## Finding the share of Se replaced by S that gives Sb2TeSe2 (R3m) a chosen lattice parameter c

Runs with r2SCAN+D4 in VASP are used to find the share of Se replaced by S that brings the lattice parameter c of Sb2TeSe2 (R3m) to 9.996 Å, within 0.030 Å. Calculations are available only at 0, 25, 50 and 100 %.

Starting at 25 %, the value is 10.132 Å. This is too high, and one run does not show which way to go, so a second run follows at 0 %. It gives 10.199 Å. The step moved away from the target. Going to the other side, at 50 %, gives 10.053 Å. The step was in the right direction but too short. Going on to 100 % gives 9.894 Å. Between 50 % and 100 % no further setting exists, although the target of 9.996 Å falls between their results. Neither is close enough. 50 % comes closest, at 10.053 Å, and a straight line through both results reaches the target at roughly 68 %.